We seek a crystal among 14 crystals of three elements with a transverse speed of sound of 2.1 km/s, within 0.1 km/s. The transverse speed of sound is computed for one candidate at a time. The calculations use rev-vdW-DF2 in VASP. The following table shows the mean atomic mass for each candidate. These values are known in advance.

| candidate | structure | mean atomic mass (u) |
|---|---|---|
| ScHfN2 | P4/mmm | 63 |
| MgPb2S3 | P-3m1 | 89 |
| Sn2TeSe | P4/mmm | 111 |
| Ge2TeSe | P4/mmm | 88 |
| ScPtSb | half-Heusler | 121 |
| Ta3AlC | Pm-3m | 116 |
| Ge3Te2Se | P3m1 | 92 |
| Pb4TeSe3 | Pm-3m | 149 |
| Sb2Te3Se2 | Cm | 112 |
| FeRu2Sn | Heusler | 94 |
| ScNiSb | half-Heusler | 75 |
| CsLiSe | P4/nmm | 73 |
| Ge2SeS | R-3m | 64 |
| HgPbS2 | R3m | 118 |

Earlier results for crystals of three elements show a pattern. Those with a higher mean atomic mass mostly have a lower transverse speed of sound. This guides the choice.

1. The first calculation is for Ge2TeSe. It yields 2.7 km/s.
2. The value is too high. We choose Sn2TeSe, whose mean atomic mass is higher, at 111 u. It returns 2.1 km/s.

This matches the target of 2.1 km/s. The crystal sought is found after two runs.